Calculations with PBEsol in VASP determine the share of K replaced by Na at which K2TeO3 (P-3) has a volume per atom of 17.33 Å³, to within 0.20 Å³. Runs are available only at 0, 25, 50, 75 and 100 %.

The search begins at 75 %, with a result of 16.09 Å³. Too low. With one run the direction is unknown, so a second run is made at 100 %: 15.03 Å³. A straight line through the last two runs reaches the target at about 46 %. The nearest available setting, 50 %, gives 17.31 Å³. The result lies within tolerance. Total: three runs.